## A target shear modulus among crystals that contain aluminium

Among 8 crystals that contain aluminium, which has a shear modulus of 110.3 GPa? We accept a deviation of 3.0 GPa. The shear modulus comes from r2SCAN+rVV10 calculations in the unnamed code, one candidate at a time. From earlier calculations, the candidates have these formation energies:

| candidate | structure | formation energy (eV/atom) |
|---|---|---|
| AlInS3 | R3c | -1.04 |
| TaAlPb2O6 | Fm-3m | -2.50 |
| YAlInN3 | P3m1 | -1.00 |
| Al2S3 | R-3c | -1.30 |
| Al2GaAs3 | Cmc2_1 | -0.54 |
| AlGaPN | P3m1 | -0.51 |
| AlRu2Mo | Heusler | -0.34 |
| Al2O3 | R-3 | -3.29 |

Earlier results on crystals that contain aluminium show formation energy and shear modulus moving in opposite directions in most cases. So a higher formation energy points to a lower shear modulus. The first candidate is AlInS3. Its shear modulus comes out as 42.1 GPa. This lies below the target. We move to a lower formation energy and pick Al2O3 (-3.29 eV/atom). It gives 142.8 GPa. Assuming a straight line through the last two results, the target lies at a formation energy of about -2.56 eV/atom. We pick TaAlPb2O6, whose formation energy of -2.50 eV/atom is closest, and get 104.2 GPa. After three runs, no crystal reached the target of 110.3 GPa. The results and the search rule point to a formation energy between -3.29 eV/atom and -2.50 eV/atom. None of the untried candidates falls there. The closest was TaAlPb2O6, with 104.2 GPa.